We look for the biaxial strain in the (0001) plane that gives BaSr2Ti3O9 (P-3m1) a mean nearest-neighbour distance of 2.1135 Å, to within 0.0006 Å, using PBEsol in VASP 6.6.1. The setup allows runs at -0.5, 0, +0.5 and +1 % and at no other settings.

We begin with 0 %, which yields 2.1182 Å. The current value is too high. Because stretching a crystal usually moves its atoms apart, the search continues with −0.5 % and gets 2.1139 Å. This meets the target of 2.1135 Å, so no further runs are needed.